Using LDA in FLEUR MaX-R8.1, we work through 11 crystals that contain fluorine, one at a time, in search of a band gap of 5.83 eV within 0.20 eV. Before these calculations, the crystal structures are relaxed with PBEsol. Each candidate comes with a known mean atomic mass, collected in the table below.

```
candidate	structure	mean atomic mass (u)
BaCaCl2F2	R3m	47.7
SnF2	fluorite	52.2
LaSF	P4/nmm	63.3
LaYCF	R3m	64.7
CsZnF3	cubic perovskite	51.1
LaOF	R-3m	58.0
KMgF3	cubic perovskite	24.1
AgSbF4	Cmmm	50.9
SrZnAsF	P4/nmm	61.7
TaPF	Cmmm	77.0
K2GeF6	P-3m1	29.4
```

For crystals that contain fluorine, earlier results link a higher mean atomic mass to a mostly smaller band gap, and the search relies on this link.

The search starts at LaYCF, whose band gap is 0.00 eV.

Since the result is too low, the next candidate has a lower mean atomic mass. We choose KMgF3 (24.1 u) and obtain 6.97 eV.

Drawing a straight line through the two latest results, we expect the target at a mean atomic mass of about 30.7 u. We take K2GeF6, at 29.4 u the closest left, and obtain 5.87 eV.

The value lies within the tolerance, so this is the crystal in question and no further candidates need checking.